Which of the films that contain selenium meets an electron affinity target

Target electron affinity 4.363 eV, tolerance 0.040 eV, among 8 films that contain selenium. Calculations one candidate at a time, PBE+D4 in VASP. Before these calculations, each structure was relaxed with PBE. Earlier calculations give the following band gap for the candidates.

```
candidate       crystal structure                    film  band gap (eV)
In2Se3(100)                  Imm2                  10.4 Å           1.12
Mg5TeSe3S(100)               Imm2                   8.6 Å           2.02
Zn2CdSeS2(100)               Imm2                   4.0 Å           2.31
Cd2SeS(11-20)                R-3m                   7.9 Å           0.27
BaSe(110)               rock salt                  18.9 Å           1.67
Si5Se2O8(001)                   –  9 Å, Se at the surface           2.39
Bi2Se3(001)                  Pnma                  22.9 Å           1.01
Zn3Se2S(11-20)               P3m1                   8.0 Å           2.02
```

The choice of candidate relies on earlier results for films that contain selenium, in which a larger band gap mostly came with a smaller electron affinity. The first candidate, BaSe(110), gives 2.237 eV. A smaller band gap should raise the result. Candidate Cd2SeS(11-20) (0.27 eV) gives 4.906 eV. A larger band gap should lower the result. Candidate Bi2Se3(001) (1.01 eV) gives 4.380 eV. Bi2Se3(001) meets the target with 4.380 eV, after three runs.